Which strain along [001] under uniaxial stress gives Nb3Au2 (I4/mmm) a transverse strain of −0.94 %, within 0.10 %? We find out by calculation with OFR2 in VASP. Runs are available only at -3, -1.5, +1.5 and +3 %.

First run: at −3 %, the result is 1.03 %. So far the value is too high. We know that a crystal that is stretched in one direction usually shrinks across it. The search therefore moves to −1.5 %. The result is 0.51 %.

A straight line through the last two runs reaches the target at about +2.7 %. The nearest available setting is +3 %. It gives −1.00 %. The target was −0.94 %. This result lies within the tolerance, so we stop after three runs.